Using MACE-MPA-0 in MACE, we look for the biaxial strain in the (001) plane that brings the strain normal to the plane of K2SnBr6 (P4/mnc) to 0.663 %, within 0.100 %. The set of allowed settings is limited to -2.4, -1.2, +1.2 and +2.4 %.

The search begins with a run at +2.4 %, which gives -1.426 %. We know that a crystal that is stretched in a plane usually gets thinner across it. With the current value too low, this points to +1.2 % as the next setting, which gives -0.726 %. The last two runs define a straight line, which crosses the target at about -1.2 %. At -1.2 %, the nearest available setting, the result is 0.667 %. This meets the tolerance, and the search finishes.